Calculations with PBE+D3(BJ), run in VASP, are used here to find the biaxial strain in the (100) plane that brings the strain normal to the plane of SbSeI (Pnma) to −2.03 % within 0.20 %. The search is confined to -2.4, -1.2, +1.2 and +2.4 %, as these are the only settings at which runs can be made.

At −2.4 %, the starting point, the result is 1.67 %. It is well established that a crystal that is stretched in a plane usually gets thinner across it. Given that the current value is too high, −1.2 % is the natural next choice, and it yields 0.84 %. By a linear estimate from the last two runs, the target lies near +2.9 %. The run at +2.4 %, the nearest setting available, gives −1.89 %. This lands close enough to the target of −2.03 %, and the search stops there.